## Finding the biaxial strain in the (010) plane that gives Al5In3Sb4As2P2 (Cm) a target band gap

For Al5In3Sb4As2P2 (Cm), the biaxial strain in the (010) plane giving a band gap of 0.50 eV within 0.01 eV is sought through PBEsol calculations in VASP 6.6.1. Within this study, simulations are restricted to -0.8, 0, +0.8 and +1.6 %.

We start at +0.8 % and obtain 0.39 eV. Below target after one run, the search continues at +1.6 %, with a result of 0.29 eV. A straight line through the last two runs reaches the target near -0.08 %. The nearest available setting, 0 %, gives 0.45 eV. Next comes -0.8 %, the setting closest to the linear estimate of about -0.50 %. It gives 0.49 eV. This lies within the tolerance of the target, so the search ends after four runs.